Calculations with PBE, run in VASP, are made one candidate at a time to find which of 9 crystals of space group Imm2 reaches a Fermi velocity of 2.411 ×10⁵ m/s, within 0.100 ×10⁵ m/s. The structures used here come from an earlier relaxation with PBEsol. The table below lists the mean atomic mass of each candidate, which is already known.

| candidate | mean atomic mass (u) |
|---|---|
| Co3Pd | 70.80 |
| Nb2AsP | 72.93 |
| CoNiCu | 60.39 |
| FeCoNi | 57.82 |
| Ru3Mo | 99.79 |
| CoNiCu2 | 61.18 |
| CoNiPt | 104.24 |
| TiWSi2 | 71.97 |
| HfTi3 | 80.52 |

For crystals of space group Imm2, earlier results suggest that the mean atomic mass and the Fermi velocity tend to rise together. Candidates with a higher mean atomic mass are therefore expected to have a higher Fermi velocity.

1. For Co3Pd, the first candidate, the calculated Fermi velocity is 3.308 ×10⁵ m/s.
2. This is too high, so a crystal with a lower mean atomic mass is tried next: FeCoNi, whose mean atomic mass is 57.82 u. It gives 2.477 ×10⁵ m/s.

This crystal meets the target within the tolerance, which ends the search after two runs.